For Al2Cu3Ag3 (R-3m), the biaxial strain in the (0001) plane was sought at which the volume per atom equalled 14.74 Å³ to within 0.04 Å³. The volume per atom was calculated with MACE-MPA-0 using MACE. No settings other than -3.6, -2.4, -1.2 and 0 % could be used for the runs.

A first calculation was carried out at 0 % and gave 14.86 Å³. The current value was too high, and because stretching a crystal usually gives it more volume, the search turned to the side this implied. At -2.4 % the result was 14.44 Å³.

Drawing a straight line through the two most recent results gave an estimate of about -0.7 %. At -1.2 %, the nearest setting available, the value was 14.64 Å³. The search therefore found no suitable setting. Of the two neighbouring settings -1.2 % and 0 %, whose results lay on either side of the target of 14.74 Å³, -1.2 % was closer, with 14.64 Å³. Linear interpolation gave an estimate of about -0.7 %.